Step by step: reaching a chosen minimum direct gap in CsPbBrCl2 (P4/mmm) by changing the strain along [100] under uniaxial stress

Here we search for the strain along [100] under uniaxial stress that gives CsPbBrCl2 (P4/mmm) a minimum direct gap of 1.440 eV, with a tolerance of 0.010 eV, by running PBEsol calculations in Quantum ESPRESSO. Runs are available at -3, -2, -1 and 0 % and at no other settings.

Our starting point is 0 %, which gives 1.526 eV. The value from the first run, made at the end of the range, is too high. The remaining settings all lie on one side, so -2 % comes next. It yields 1.402 eV. From a linear estimate through the last two runs we get about -1.4 %, so we run at the nearest available setting, -1 %. It gives 1.466 eV. The search ends without a match. The settings -2 % and -1 % sit next to each other, and the target of 1.440 eV falls between their results, yet both miss the tolerance. Of the two, -1 % comes closest with 1.466 eV. If we draw a straight line between the two results, it meets the target at roughly -1.4 %.

The runs described so far are summarised below, in the order in which they were done.

| strain (%) | minimum direct gap (eV) |
|---|---|
| 0 | 1.526 |
| -2 | 1.402 |
| -1 | 1.466 |